### How the biaxial strain in the (0001) plane can be chosen to give BaZrSi3O9 (P-6c2) a set band gap

For BaZrSi3O9 (P-6c2), we look for the biaxial strain in the (0001) plane that brings the band gap to 4.993 eV, allowing a deviation of 0.009 eV, and we do so by running PBE calculations in Quantum ESPRESSO. The calculations, however, can be carried out only at -4.5, -3, -1.5 and 0 %, so any answer has to come from among these settings.

Our first run is made at 0 % and returns 4.794 eV.
The first run was made at one end of the range of settings, and its value came out too low. Only settings on one side of it are left to try, so we turn next to -3 %, which gives 4.976 eV.
Going on in the same direction, to -4.5 %, because the last step did not go far enough, we obtain 4.999 eV.
That falls within the tolerance, so no further runs are needed, and the search is complete after three runs.